### Finding the number of layers that gives WSe2 (P6_3/mmc) a desired band gap

At which number of layers does the band gap of WSe2 (P6_3/mmc) come to 1.074 eV, within 0.020 eV? We settle this by calculations with PBE in FLEUR. The geometries used here come from an earlier relaxation with rVV10. Calculations are available only at the following settings: 1, 2, 3 and 4 layers.

The search opens with a run at 1 layer, which gives 1.517 eV. Starting at the limit of the range, the first run gave too high a value. The remaining settings all lie on one side of it. Of these, 2 layers comes next. Its run gives 1.322 eV. The last step went the right way but not far enough, so we go on to 3 layers, which gives 1.151 eV. Since the last step helped but fell short, we take a further step to 4 layers, which gives 1.082 eV. The result lies within the tolerance of the target value, so no further runs are needed.